The question is which of 11 crystals that contain arsenic has a band gap of 1.34 eV, within 0.05 eV. The band gap is calculated with PBE in Quantum ESPRESSO, one candidate at a time. The crystal structures had been relaxed with LDA before these calculations.

Already known for every crystal is the mean atomic mass, given in the table below.

```
candidate,mean atomic mass (u)
NiAs2 (C2/c),69.51
Ga4AsP3 (Amm2),55.84
Ga5InAs3P3 (P3m1),65.09
WAs2O7 (P2_1/c),44.57
Ga2AsP (P3m1),61.34
AlGaSbAs (Pm),73.35
In5SbAs2P2 (R3m),90.77
Ba2AgAuAs2 (P-6m2),121.56
TaAs (I4_1md),127.94
In2AsP (P3m1),83.88
Ga5SbAs2P2 (R3m),68.22
```

Earlier results for crystals that contain arsenic show that those with a higher mean atomic mass mostly have a smaller band gap, which helps guide the choice. A first run on Ga5InAs3P3 yields 0.33 eV. Too low. Moving to a lower mean atomic mass, the next candidate is WAs2O7 at 44.57 u, giving 2.75 eV. Drawing a straight line through the last two points, the target sits near a mean atomic mass of 56.53 u. The closest remaining candidate is Ga4AsP3 at 55.84 u, which gives 1.34 eV. This crystal matches 1.34 eV within tolerance, which ends the search.